We search 11 crystals that contain barium for a Young's modulus of 49 GPa, within 9 GPa, calculating one candidate at a time with AM05 in SIESTA.

Earlier calculations tell us the mean nearest-neighbour distance of all the candidates. Let us write them down.

<table>
<tr><th>candidate</th><th>structure</th><th>mean nearest-neighbour distance (Å)</th></tr>
<tr><td>BaTiO3</td><td>R3m</td><td>2.0583</td></tr>
<tr><td>BaYO3</td><td>Imma</td><td>2.3146</td></tr>
<tr><td>Ba2TaAlO6</td><td>Fm-3m</td><td>2.1501</td></tr>
<tr><td>Ba2ZrSnO6</td><td>P4/mmm</td><td>2.2566</td></tr>
<tr><td>BaSnO3</td><td>cubic perovskite</td><td>2.2511</td></tr>
<tr><td>BaClF</td><td>P4/nmm</td><td>2.8398</td></tr>
<tr><td>BaMg2Sb2</td><td>P-3m1</td><td>3.0190</td></tr>
<tr><td>KBaI2Br</td><td>P4/mmm</td><td>3.4801</td></tr>
<tr><td>Ba2NbAlO6</td><td>Fm-3m</td><td>2.1445</td></tr>
<tr><td>BaCu2S2</td><td>I4/mmm</td><td>2.5514</td></tr>
<tr><td>BaO</td><td>rock salt</td><td>2.7689</td></tr>
</table>

Among crystals that contain barium, a larger mean nearest-neighbour distance mostly goes with a lower Young's modulus, judging by earlier results. That guides our choice here.

1. We start with BaTiO3, and its Young's modulus comes out at 171 GPa.
2. That is too high, so we pick a crystal with a larger mean nearest-neighbour distance: BaCu2S2, at 2.5514 Å, which gives 97 GPa.
3. A straight line through the last two results aims at a mean nearest-neighbour distance near 2.8712 Å. So we run BaClF, whose mean nearest-neighbour distance of 2.8398 Å is the closest left, and get 54 GPa.

So this is the crystal we are looking for, and we stop after three runs.